Our task is to find, among 12 crystals that contain scandium, a crystal with an effective hole mass of 1.3 mₑ, within 0.1 mₑ. Each candidate is calculated in turn with LDA, using CP2K. Before these calculations were made, the crystal structures had been relaxed with a different method, PBEsol. From earlier calculations we already know the band gap of each candidate, as listed in the following table.

```
candidate    structure  band gap (eV)
YScAl2N4          Pmm2            0.7
YScAl2O6         P-3m1            3.9
Y2Sc2GaInN6         C2            1.1
YScInN3           I4mm            0.5
ScZnInO4           R3m            1.7
Sc5AlGaN7           Cm            0.3
Sc2AlInO6        P-6m2            2.4
Sc2Al2GaSb5         Cm            0.7
ScInN2            R-3m            1.8
Y2ScAlO6           R-3            4.3
LaScInBiO6          Pm            1.9
ScCu3S3            R-3            0.9
```

Since earlier results for crystals that contain scandium mostly pair a larger band gap with a larger effective hole mass, we can use the band gap to steer the search among these candidates.

For the first candidate, Sc2Al2GaSb5, the effective hole mass comes to 0.4 mₑ. As the last result is too low, we pick Sc2AlInO6, whose band gap of 2.4 eV is larger, and find 1.3 mₑ. With this result inside the tolerance, we have found the crystal we were looking for.